Mg2Ge (antifluorite): choice of shear strain ε_xy for a target energy above the undeformed crystal

This entry looks for the shear strain ε_xy at which Mg2Ge (antifluorite) has an energy above the undeformed crystal of 3.4 meV/atom, within 0.2 meV/atom. The runs use LDA in the unnamed code. Calculations can be run at +0.29, +0.57, +0.86, +1.14, +1.43, +1.71 and +2 % and at no other settings.

Starting at +1.14 % gives a value of 1.6 meV/atom.

The last result was too low. The choice of the next setting follows from the fact that the energy rises as the crystal is deformed further. That setting is +1.71 %. It yields 3.5 meV/atom.

The search ends here, after two runs. The result is within the tolerance.